Finding the strain along [11-20] under uniaxial stress that gives HfNbN2 (P-6m2) a chosen Fermi velocity

In this part I wanted to find out at which strain along [11-20] under uniaxial stress the Fermi velocity of HfNbN2 (P-6m2) reaches 4.765 ×10⁵ m/s, within 0.007 ×10⁵ m/s. To answer this I ran calculations with PBEsol in VASP. The settings available to me were -1, 0, +1 and +2 %, and no others.

For a starting point I chose +1 %. This gave 4.658 ×10⁵ m/s.
The first result was too low. To see which direction would bring it up, I also calculated at 0 % and got 4.722 ×10⁵ m/s.
I drew a straight line through my last two results, which crosses the target near -0.7 %. The nearest setting available was -1 %, giving 4.768 ×10⁵ m/s.
That is close enough to the target of 4.765 ×10⁵ m/s, and the search ended after three runs.